**Which of the crystals that contain germanium has the wanted Fermi velocity**

Problem: which of the 9 crystals that contain germanium has a Fermi velocity of 7.602 ×10⁵ m/s, to within 0.300 ×10⁵ m/s? The Fermi velocity is calculated with PBEsol in SIESTA, one candidate at a time. The geometries used here come from relaxations with r2SCAN. The mean atomic mass, already known for each candidate, is listed below.

```
candidate   structure  mean atomic mass (u)
Au3Ge           Fm-3m                165.88
W2SiGe           Cmmm                117.10
NbGe2          I4/mmm                 79.39
Ti2SiGe          Cmmm                 49.11
V2GeC             R3m                 46.63
Ta2SiGe          Cmmm                115.65
SiGe        NiAs type                 50.36
Mo2SiGe          Cmmm                 73.15
Mn3Ge      Cu3Au type                 59.36
```

Earlier results for crystals that contain germanium show that those with a higher mean atomic mass mostly have a higher Fermi velocity. This guides the choice. Candidate 1 is Mo2SiGe, with a Fermi velocity of 5.240 ×10⁵ m/s. Since the value falls short of the target, we choose a higher mean atomic mass: Ta2SiGe (115.65 u), which gives 7.518 ×10⁵ m/s. The target of 7.602 ×10⁵ m/s is met by Ta2SiGe (7.518 ×10⁵ m/s), after two runs.